**Searching among crystals of space group C2/m that contain oxygen for a target band gap**

Among 8 crystals of space group C2/m that contain oxygen, the aim is to find one with a band gap of 1.8 eV, within 0.1 eV, calculating one candidate at a time with PBEsol in SIESTA. Structural relaxation had already been done with LDA, and the calculations use those structures. For all candidates, the known mean atomic mass is given in the following table.

```
candidate,mean atomic mass (u)
Zn3SnO4,47
Zn3CuO4,40
TaNbV2O8,42
Zn3CdO4,47
LiNbO3,30
CaZn3O4,38
Al2O3,20
MgZn3O4,36
```

Earlier results for crystals of space group C2/m that contain oxygen show that those with a higher mean atomic mass mostly have a smaller band gap. This guides the choice among the candidates.

1. A first calculation for TaNbV2O8 yields 0.0 eV.
2. The result is too low, so the next candidate should have a lower mean atomic mass: LiNbO3, at 30 u, which gives 3.5 eV.
3. Linear estimation from the last two results gives a mean atomic mass of about 36 u. Of the remaining crystals, MgZn3O4, at 36 u, lies nearest, and it yields 1.8 eV.

With this result inside the tolerance, the search among crystals ends after three runs.